At which share of Ga replaced by Al does the band gap of Ga2In2SeS3 (single layer) come to 1.99 eV, within 0.01 eV? This is determined with PBEsol+D3 in SIESTA. The calculations use structures previously relaxed with r2SCAN. Runs exist for 0, 25, 50, 75 and 100 % and for no other setting.

A first run at 75 % gives 2.05 eV. The result is above the target. To find the direction, a second run is made at 50 %, which gives 1.99 eV. The target of 1.99 eV is thus met within tolerance, after two runs.